The question addressed was which of 14 crystals of space group R3m would have a net spin moment per atom of 0.27 μB with a tolerance of 0.04 μB. Calculations with PBEsol in VASP were performed on one candidate at a time.

For each candidate, the mean nearest-neighbour distance obtained in earlier calculations is listed in the table that follows.

| candidate | mean nearest-neighbour distance (Å) |
|---|---|
| Co3PtRh | 2.4895 |
| Mn2CdPdSb2 | 2.6666 |
| TaNb2AlCo8 | 2.4413 |
| CoNiPt2 | 2.5146 |
| Ti2O3 | 1.9672 |
| KTiSe2 | 2.7468 |
| V2Ga2Fe3Co | 2.4369 |
| TiCrCN | 2.0473 |
| LiNi3AgSbO8 | 1.9542 |
| NaLiTa3MnO8 | 2.0250 |
| FeNi2Pd | 2.4876 |
| MgCd2CuO4 | 2.0161 |
| V2NiPtSi2 | 2.3580 |
| CoCu2Ag2 | 2.6003 |

For crystals of space group R3m, previous results indicated that the mean nearest-neighbour distance and the net spin moment per atom mostly rose together, those with a larger mean nearest-neighbour distance having a larger net spin moment per atom. This informed the selection. The first calculation, for FeNi2Pd, yielded 1.05 μB. Being too high, the result led to the choice of NaLiTa3MnO8, a crystal with a smaller mean nearest-neighbour distance of 2.0250 Å, which yielded 0.15 μB. A straight line through the last two results put the target at a mean nearest-neighbour distance of about 2.0867 Å. Of the candidates left, TiCrCN came nearest, at 2.0473 Å, and it gave 0.38 μB. The search, which comprised three runs in total, did not produce the wanted crystal. Its guiding rule and the results obtained up to that point required a mean nearest-neighbour distance from 2.0250 Å to 2.0473 Å, and no remaining candidate met this condition. The nearest result, 0.38 μB, belonged to TiCrCN.